The band gap of AlIn2N3 (P-3m1) should come to 1.068 eV, within 0.020 eV. Calculations in Quantum ESPRESSO with PBE show at which pressure this happens. Runs are possible only at 0, 2, 4 and 8 GPa.

The first try uses 0 GPa and yields 0.901 eV. The first run uses the setting at one end of the range and gives a value that is too low. Only settings on one side remain, so 4 GPa comes next. It gives 1.067 eV. That is within the tolerance. The search ends after two runs.